H4CSN2 (Pnma): solving for the pressure that yields a given lattice parameter b

This search looks for the pressure that brings the lattice parameter b of H4CSN2 (Pnma) to 7.84 Å within 0.03 Å, using the unnamed code with r2SCAN+D4. The settings available for a run are 0, 2, 4, 6 and 8 GPa, and nothing in between.

At 0 GPa, the first calculation comes out at 8.46 Å. Running 4 GPa next gives 7.98 Å. This setting was chosen because the value was too high and pressure usually shortens the lattice parameters. The last two results, joined by a straight line, point to about 5.2 GPa. Running at the nearest available setting, 6 GPa, gives 7.86 Å. Since the value is within the tolerance, the workflow stops at this point.